Finding the biaxial strain in the (001) plane that gives CuRh2Se4 (spinel) a wanted density

Question: at what biaxial strain in the (001) plane is the density of CuRh2Se4 (spinel) equal to 7.07 g/cm³, within 0.01 g/cm³? Method: r2SCAN calculations with GPAW. Only the settings -1.6, -0.8, 0, +0.8 and +1.6 % are available for runs.

The first run, at -1.6 %, gives 7.17 g/cm³.

Because stretching a crystal usually lowers its density, a value that is too high points to -0.8 %. That run gives 7.11 g/cm³.

A linear estimate from the last two runs points to about -0.27 %, so we run at 0 %, the closest setting, and get 7.06 g/cm³.

That is close enough to 7.07 g/cm³, so we stop.